Which of 8 crystals of space group Pm-3m that contain boron has a transverse speed of sound of 3.43 km/s, within 0.10 km/s? You calculate the transverse speed of sound for one candidate at a time with PET-OMat-S in UPET 0.3.1.

The table below lists the mean nearest-neighbour distance of each candidate, taken from earlier calculations.

| candidate | mean nearest-neighbour distance (Å) |
|---|---|
| YAg3B | 2.426 |
| La3InB | 2.886 |
| Ta3NbB4 | 2.302 |
| YB6 | 1.827 |
| BaB6 | 1.952 |
| CaB6 | 1.867 |
| SrB6 | 1.899 |
| NdB6 | 1.848 |

For crystals of space group Pm-3m that contain boron, previous calculations show that mean nearest-neighbour distance and transverse speed of sound mostly move in opposite directions. A larger mean nearest-neighbour distance thus points to a lower transverse speed of sound, and we choose accordingly.

First you compute La3InB and get 1.72 km/s. Too low, so you choose YAg3B, whose mean nearest-neighbour distance is smaller at 2.426 Å. The calculation gives 2.00 km/s. That is too low, so the next candidate has a smaller mean nearest-neighbour distance: BaB6, with 1.952 Å. It gives 5.42 km/s. A linear estimate from the last two results points to a mean nearest-neighbour distance near 2.228 Å. The closest remaining candidate is Ta3NbB4 (2.302 Å), which yields 3.58 km/s. After four runs, the search stops. The results and the search rule put the mean nearest-neighbour distance of the wanted crystal between 2.302 Å and 2.426 Å. No untried candidate falls in this window, so the search returns no crystal. Of all results, Ta3NbB4 comes closest, with 3.58 km/s.